# Search over share of Sc replaced by Lu for a specified mean nearest-neighbour distance of YSc3O6 (R3)

The question is at which share of Sc replaced by Lu the mean nearest-neighbour distance of YSc3O6 (R3) reaches 2.0969 Å, within 0.0050 Å. Calculations with PBEsol in VASP 6.6.1 are used to answer it. The accessible settings are limited to 0, 33.3, 66.7 and 100 %, and the answer is therefore confined to these values.

The series began at 100 %, with a result of 2.1893 Å. Because the first run was made at the extreme setting and its result was too high, the search can proceed in one direction only. The run at 66.7 % followed and gave 2.1419 Å. According to a linear estimate based on the last two runs, the target lies at about 35 %. The nearest possible setting is 33.3 %, and it gave 2.1124 Å. The result moved towards the target without reaching it. A run further on, at 0 %, gave 2.0955 Å. The result agrees with the target of 2.0969 Å within the tolerance, so no further runs are needed. The search took four runs. For a result of exactly 2.0969 Å, interpolation between the runs indicates about 2.8 %.